The question addressed here is at which pressure the Fermi velocity of SiSn (I-4m2) equals 13.011 ×10⁵ m/s to within 0.020 ×10⁵ m/s. Calculations with PBEsol in FLEUR MaX-R8.1 are used to answer it. The available runs are restricted to the settings 0, 1.5, 3 and 6 GPa.

The search starts at 0 GPa, where the result is 12.555 ×10⁵ m/s. Because the initial run was made at the extreme setting and its value was too low, the search could continue in one direction only. At 3 GPa the value is 12.815 ×10⁵ m/s. A straight line through the last two runs reaches the target at about 5.3 GPa. The nearest available setting is 6 GPa, which gives 13.020 ×10⁵ m/s. With 13.020 ×10⁵ m/s at 6 GPa, the target of 13.011 ×10⁵ m/s is met. In total, three runs were needed.